### A search of crystals that contain sulfur for a given elastic constant C13

The target is an elastic constant C13 of 95.26 GPa, within 2.00 GPa, among 13 crystals that contain sulfur. Calculations with MACE-MPA-0 in MACE were done for one candidate at a time. For each of the candidates, the volume per atom is known from previous calculations. These values are given below.

| candidate | volume per atom (Å³) |
|---|---|
| MgCd2SeS2 (P3m1) | 26.520 |
| V2SiS2N2 (P-6m2) | 11.702 |
| VS (I4_1md) | 12.993 |
| BeCd5Se3S3 (P3m1) | 25.956 |
| MgCdS2 (P-3m1) | 19.501 |
| MgZnS2 (R3m) | 21.696 |
| BePbS2 (R3m) | 22.484 |
| Sr2TiMoS6 (I4/m) | 21.571 |
| Ge3SeS2 (P-3m1) | 21.066 |
| Ge4SeS7 (R3m) | 20.293 |
| EuTiSO2 (P4/mmm) | 15.146 |
| LiInS2 (R-3m) | 19.017 |
| Pb2SO (R-3m) | 22.227 |

In earlier results for crystals that contain sulfur, the volume per atom and the elastic constant C13 mostly move in opposite directions, with a larger volume per atom going with a lower elastic constant C13, and this guided the choice.

First, BeCd5Se3S3 was calculated, and the result is 33.32 GPa.

The value is below the target, so the next candidate has a smaller volume per atom. This is VS (12.993 Å³), which gives 94.54 GPa.

This is within the tolerance, so this crystal is the one that was being looked for.